The search covers 11 films with (100) faces, looking for an electron affinity of 4.8 eV give or take 0.1 eV. Each candidate is calculated in turn, with PBEsol in Quantum ESPRESSO. The band gap of every candidate is already known from earlier calculations. The values are these.

| candidate | crystal structure | film | band gap (eV) |
|---|---|---|---|
| SrLaGaO4(100) | I4mm | 7.7 Å | 2.8 |
| HfNbNO3(100) | P2_1 | 9.9 Å | 2.5 |
| Al4N3F3(100) | C2 | 12.2 Å | 1.6 |
| In2SeS(100) | Pmn2_1 | 6.0 Å | 0.7 |
| Si2GeC(100) | Pmn2_1 | 8.5 Å | 0.3 |
| GaIn4P5(100) | Imm2 | 4.1 Å | 1.7 |
| Li2AgF6(100) | P4_2/mnm | 9.5 Å | 0.3 |
| TiSiO4(100) | Pmn2_1 | 4.2 Å | 0.6 |
| AlPS4(100) | I-4 | 11.1 Å | 1.9 |
| AlGaInN3(100) | C2/m | 22.5 Å | 0.1 |
| ZrHfO4(100) | Cmmm | 6.8 Å | 4.0 |

Earlier results for films with (100) faces show that those with a larger band gap mostly have a smaller electron affinity. This guides the choice here, though the rule is drawn from films with (100) faces only.

GaIn4P5(100) is calculated first and gives 3.7 eV. Since the value is too low, In2SeS(100) is chosen for its smaller band gap of 0.7 eV. Its result is 4.7 eV. This is the crystal in question, and the search ends.